Selection of a crystal from films with (001) faces that contain oxygen by its surface energy

A crystal with a surface energy of 0.54 J/m², to within 0.06 J/m², is to be found among 10 films with (001) faces that contain oxygen. Each candidate is calculated in turn with PBE in VASP. Values of the mean nearest-neighbour distance from earlier calculations are given below for all candidates.

```
candidate     crystal structure    film  mean nearest-neighbour distance (Å)
NaLuO2(001)            I4_1/amd  10.1 Å                                 2.21
SrO(001)              rock salt   7.8 Å                                 2.54
NdO(001)              rock salt   5.0 Å                                 2.42
Sr2FeO4(001)             I4/mmm   6.2 Å                                 2.12
SiO2(001)              P4_2/mnm   6.7 Å                                 1.72
MgGeO3(001)                C2/c   5.1 Å                                 1.80
CaO(001)              rock salt  14.5 Å                                 2.39
NbInO4(001)                P2/c  10.4 Å                                 1.95
CdSnO3(001)                C2/m   7.2 Å                                 2.07
Mg4ZnO5(001)               Immm  15.1 Å                                 2.08
```

Among films with (001) faces that contain oxygen, a larger mean nearest-neighbour distance has mostly been found together with a lower surface energy in earlier results, and the selection was guided accordingly.

The calculation for the first candidate, MgGeO3(001), yields 1.05 J/m².

With the result too high, NbInO4(001) is taken next, as its mean nearest-neighbour distance of 1.95 Å is larger. It gives 1.07 J/m².

The result for NbInO4(001) does not follow the rule of thumb and lies further from the target. Other factors besides the mean nearest-neighbour distance evidently play a part. The search continues. Since the value is too high, a candidate with a larger mean nearest-neighbour distance is chosen. Sr2FeO4(001) (2.12 Å) gives 0.52 J/m².

The target of 0.54 J/m² is matched within the tolerance by this crystal, and the search was closed after three runs.